This search uses PBE in CP2K to find the thickness of a hydrogen-capped film with (001) faces at which Ge (diamond) reaches an ionisation energy of 5.196 eV within 0.020 eV. The calculations can only be run at the following settings: 5.7, 7.1, 8.5 and 10 Å.

A first run at 7.1 Å returns 5.061 eV. That is lower than we want. One run alone does not show which way the setting should change, so a second run follows at 8.5 Å, giving 4.891 eV. Since the result moved further from the target, we switch to the other side and run at 5.7 Å, which yields 5.195 eV. This result meets the target within the tolerance, so we stopped the search at this point.